For W2Mo2Se3S5 (P3m1), the maximum zone-centre phonon frequency without LO shift depends on the biaxial strain in the (0001) plane. The search seeks a maximum zone-centre phonon frequency without LO shift of 419.34 cm⁻¹, within 0.80 cm⁻¹. The calculations use UPET 0.3.1 with PET-MAD-S 1.6+D3(BJ). Calculations are available only at 0, +1.2, +2.4 and +3.6 %.

The search starts at 0 %. This gives 429.92 cm⁻¹. A result that is too high at an extreme setting leaves settings on one side only. The search therefore continued with +2.4 %. This run gave 419.16 cm⁻¹.

The value is within the tolerance of the target, so the search stopped. Interpolation between the runs gives exactly 419.34 cm⁻¹ at about +2.36 %.